For HgS (zinc blende), the share of S replaced by Se was sought at which the calculated mean nearest-neighbour distance equals 2.5844 Å within 0.0060 Å. All runs used PBEsol in VASP 6.6.1. Only the settings 0, 25, 50, 75 and 100 % were accessible in the calculations.

The first run, at 75 %, gives 2.6003 Å. A second run at 50 % is needed, since the first value lies above the target and says nothing about the direction. It returns 2.5843 Å.

That is close enough to 2.5844 Å, and the search concludes after two runs. Between the runs, interpolation gives about 50.2 % as the setting for exactly 2.5844 Å.